### Crystals of space group I4/mmm selected by minimum direct gap

Calculations with PBE in VASP 6.6.1, carried out for one candidate at a time, are used to find which of 9 crystals of space group I4/mmm has a minimum direct gap of 0.4 eV within 0.1 eV. Values of formation energy for the candidates, obtained in earlier calculations, are collected in the table below.

```
candidate    formation energy (eV/atom)
K2La2Zr3O10                       -3.11
K2La2Ti3O10                       -3.05
SiO2                              -2.80
Li2Nb2PbO7                        -2.36
K2La2Hf3O10                       -3.19
K2La2Sn3O10                       -2.15
Pb3SeS2                           -0.55
Ca2SiO4                           -2.90
Na3AuBr4                          -1.19
```

Earlier results for crystals of space group I4/mmm show that those with a higher formation energy mostly have a smaller minimum direct gap. This trend guides the choice of candidates.

1. For the first candidate, K2La2Sn3O10, the calculation gives 1.5 eV.
2. The value lies above the target. The search therefore moves to Na3AuBr4, with a higher formation energy of -1.19 eV/atom, and obtains 2.0 eV.
3. The result for Na3AuBr4 moved away from the target, contrary to the rule of thumb, so the formation energy does not determine the outcome alone. The search continues. As the result exceeds the target, the next candidate has a higher formation energy. This is Pb3SeS2, at -0.55 eV/atom, which gives 0.4 eV.

This crystal is therefore the one sought, and the search ends.